The pressure at which the lattice parameter a of ScAlN2 (P-4m2) reaches 3.259 Å, within 0.001 Å, was sought by calculations at the PET-MAD-S 1.6 level with UPET 0.3.1. Runs are available at 0, 1.5, 3 and 4.5 GPa only.

The search was started at 3 GPa. The result was 3.240 Å. A value that is too low has been obtained up to this point. Since pressure usually shortens the lattice parameters, the setting 1.5 GPa is selected next, and the result is 3.250 Å.

A linear estimate from the two most recent runs gives about 0.1 GPa. Since 0 GPa is the nearest available setting, it was used. The result was 3.260 Å. This lies within the tolerance, and the search is ended.